Search for the biaxial strain in the (001) plane at which PbS (rock salt) reaches a target minimum direct gap

It is to be determined at which biaxial strain in the (001) plane the minimum direct gap of PbS (rock salt) reaches 1.269 eV, within 0.009 eV. This is answered by calculations with GLLB-SC in GPAW. Relaxed structures from PBE served as input for the calculations reported here. No setting other than -1, -0.5, 0, +0.5 and +1 % can be used in a run.

The search is started at -0.5 %, where 1.200 eV is found.

The value obtained so far lies below the target. To determine the direction in which to proceed, a run at -1 % is added, and 1.145 eV is obtained.

A linear estimate places the target at about +0.13 %. Since 0 % is the nearest setting available, the next run is made there, with a result of 1.249 eV.

The direction of the last step was correct, but its size was too small. A further step to +1 % gives 1.337 eV.

The target lies between the results at 0 % and +1 %, so the next run is made at +0.5 %, between these two settings. It gives 1.295 eV.

Neither 0 % nor +0.5 % gives a result within the tolerance, although the target of 1.269 eV lies between their results and no setting exists between them. The nearest result is 1.249 eV, obtained for 0 %. By straight-line interpolation, the target would be reached at about +0.22 %.